The task is to find which of 14 crystals that contain palladium has a Debye temperature of 475 K, within 7 K. For this, the Debye temperature of one candidate after another is calculated with PET-OMat-S, using UPET.

Before the search is started, the known values of volume per atom for the candidates are listed, taken from earlier calculations.

```
candidate           volume per atom (Å³)
Pd3Pt2IrSi3 (Pm)                   14.67
MnAlNiPd (P4mm)                    13.45
PdPtSi2 (Pmn2_1)                   15.21
Fe2NiPd5 (I4/mmm)                  14.11
PdPtTe4 (P-3m1)                    25.75
MnCoPdPt5 (Pmm2)                   14.82
Sr2Au3PdGe4 (Ibam)                 21.71
Pd4Ge2SnPb (Pm)                    18.74
Li3PdRu3O8 (R-3m)                  10.38
Ni3PdSi8 (Pm-3m)                   14.06
CoPdB2 (I-4m2)                      9.22
Ni2PdPt (R3m)                      13.37
LaPd2Ge3 (P6/mmm)                  19.37
CrPdPt3 (Cm)                       14.99
```

From earlier results it is known that, for crystals that contain palladium, the Debye temperature is mostly lower when the volume per atom is larger. This rule, which is limited to crystals that contain palladium, is followed here.

A value of 361 K is obtained for Fe2NiPd5, the first candidate.

This result is too low, so a crystal with a smaller volume per atom is chosen next: CoPdB2, whose volume per atom is 9.22 Å³. It gives 473 K.

With this crystal the target is reached, so no further candidates need to be calculated.